# Matching an elastic constant C12 within crystals that contain hafnium

Target: an elastic constant C12 of 65.63 GPa ± 5.00 GPa, among 12 crystals that contain hafnium. Each elastic constant C12 is calculated individually with r2SCAN in the unnamed code. Previous calculations provide the volume per atom of every candidate, as listed below.

| candidate | structure | volume per atom (Å³) |
|---|---|---|
| ZrHfCO | P4/mmm | 12.3 |
| CaMgHf2P4 | P4/mmm | 19.3 |
| HfWC | P3m1 | 14.0 |
| HfTaNb2C4 | P4/mmm | 11.5 |
| LiHf2 | I4/mmm | 20.9 |
| HfZn3Al3 | R-3m | 17.9 |
| Sr2HfPbO6 | Fm-3m | 14.5 |
| HfNbN | P4/nmm | 14.1 |
| HfTi3C4 | P4/mmm | 10.8 |
| Zr2HfNbN4 | I-4m2 | 11.6 |
| MgHfN2 | P3m1 | 12.4 |
| Hf2C | CdI2 type | 16.5 |

Earlier results for crystals that contain hafnium show that those with a larger volume per atom mostly have a lower elastic constant C12. This guides the choice of the next candidate.

Starting with CaMgHf2P4, we obtain an elastic constant C12 of 35.18 GPa. Too low. The next candidate, HfZn3Al3, has a smaller volume per atom of 17.9 Å³ and gives 48.29 GPa. From a linear estimate, the target lies at a volume per atom of about 16.0 Å³. Among the candidates left, Hf2C is closest with 16.5 Å³, giving 69.02 GPa. This crystal meets the target of 65.63 GPa within tolerance, so the search stops.